Which biaxial strain in the (11-20) plane brings the maximum zone-centre phonon frequency without LO shift of GaInAs2 (P3m1) to 243.78 cm⁻¹ within 0.80 cm⁻¹? Runs with PET-OMat-S+D3(BJ) in UPET 0.3.1 answer this. We can only run the calculations at -0.75, 0, +0.75 and +1.5 %.

We start at 0 %. The result is 242.27 cm⁻¹.

The result is below the target. A single run cannot tell the direction, so the next one is at +1.5 %. It gives 233.99 cm⁻¹.

That moved away from the target. The next run is on the other side, at −0.75 %. It gives 246.23 cm⁻¹.

The search ends without a match. The target of 243.78 cm⁻¹ falls between the results for −0.75 % and 0 %, but both miss the tolerance. 0 % comes closest, at 242.27 cm⁻¹. Linear interpolation gives about −0.29 % for the target.